The question here is which pressure brings the lattice parameter c of Sc3AlGa2N6 (Cm) to 7.44 Å, within 0.02 Å. I ran PET-OMat-S in UPET to find it. The available runs cover 0, 4, 8, 12 and 16 GPa and nothing in between.

My first calculation is at 8 GPa. It gives 7.65 Å. At this point the value was too high, and it is known that pressure usually shortens the lattice parameters. Following that, I tried 12 GPa, which gave 7.59 Å. The last step went the right way but not far enough, so I go further, to 16 GPa. It gives 7.44 Å. That is within the tolerance, so I ended the search here after three runs.